# GeSb2Te2S2 (single layer): reaching a target maximum zone-centre phonon frequency without LO shift by varying the biaxial strain in its plane

Which biaxial strain in its plane gives GeSb2Te2S2 (single layer) a maximum zone-centre phonon frequency without LO shift of 242.15 cm⁻¹? A result within 1.00 cm⁻¹ counts as a hit. Runs are made with rVV10 in the unnamed plane-wave code. The calculations can be done only at -1.6, -0.8, 0, +0.8 and +1.6 %.

We start at −0.8 %. The result is 236.80 cm⁻¹. We are below the target. With one run, the trend is unknown. The next run is at −1.6 % and gives 242.22 cm⁻¹.

This value is close enough to the target. No further runs are needed. Interpolation gives a finer answer. Exactly 242.15 cm⁻¹ would need about −1.590 %.